Which of these 10 crystals of three elements has an elastic constant C11 of 340.61 GPa, within 8.00 GPa? I calculate the elastic constant C11 one candidate at a time, with SevenNet-0+D3(BJ) in SevenNet.

The formation energy of every candidate is already known from earlier calculations. I list them here.

\begin{tabular}{lrr}
\hline
candidate & structure & formation energy (eV/atom) \\
\hline
AlIn3O6 & R3 & -1.99 \\
Ti2N2O & I4/mmm & -1.96 \\
MgCdS2 & R3m & -1.09 \\
In2CdO4 & spinel & -1.55 \\
AlInO3 & R3c & -2.35 \\
HfPdGe & half-Heusler & -0.72 \\
LiInO2 & P4\_12\_12 & -1.76 \\
ScNbAs2 & P-6m2 & -0.97 \\
ZnSnO2 & I4mm & -1.29 \\
NaSbS3 & R3c & -0.43 \\
\hline
\end{tabular}

Earlier results for crystals of three elements show that those with a higher formation energy mostly have a lower elastic constant C11. I use this to choose candidates.

1. Starting with Ti2N2O: 188.87 GPa.
2. Too low a result was obtained, and the next candidate, AlInO3, was picked for its lower formation energy of -2.35 eV/atom. Its result is 343.44 GPa.

This crystal meets the target. Done after two runs.